For CdHg3SeS3 (Amm2), the question is which share of Hg replaced by Mg brings the mean nearest-neighbour distance to 2.5127 Å, within 0.0050 Å. Runs with PET-OMat-S+D3(BJ) in UPET 0.3.1 settle it. For this question the available settings are 0, 33.3, 66.7 and 100 %, and the answer must be drawn from among them.

Starting at 100 %, we find 2.4700 Å. Because the opening run used a setting at the end of the range and fell short, every remaining candidate lies on a single side of it. We take 33.3 % next and obtain 2.5149 Å. With this result inside the tolerance, the search is complete. It took two runs.